We search 8 crystals that contain magnesium for a mean nearest-neighbour distance of 2.744 Å, with a tolerance of 0.040 Å, calculating one candidate at a time with r2SCAN in the unnamed plane-wave code.

The following table gives the known mean atomic mass for each candidate.

| candidate | mean atomic mass (u) |
|---|---|
| Mg2VO3 (Immm) | 25 |
| Mg2AgPd (P4/mmm) | 66 |
| Mg2SiGeN4 (I-4) | 26 |
| SrMgTi2O6 (Fm-3m) | 30 |
| SrMgF4 (P4/mmm) | 31 |
| Mg3ZnIn2 (P-62m) | 61 |
| MgSn3 (Cu3Au type) | 95 |
| MgZn3O4 (Cm) | 36 |

Earlier results for crystals that contain magnesium show that those with a higher mean atomic mass mostly have a larger mean nearest-neighbour distance, and we use this to guide the choice. Our first candidate, SrMgTi2O6, gives 2.089 Å. Too low. A higher mean atomic mass should help, so Mg2AgPd is next, with a mean atomic mass of 66 u. It gives 2.770 Å. This crystal meets the requirement, so no further candidates need to be checked.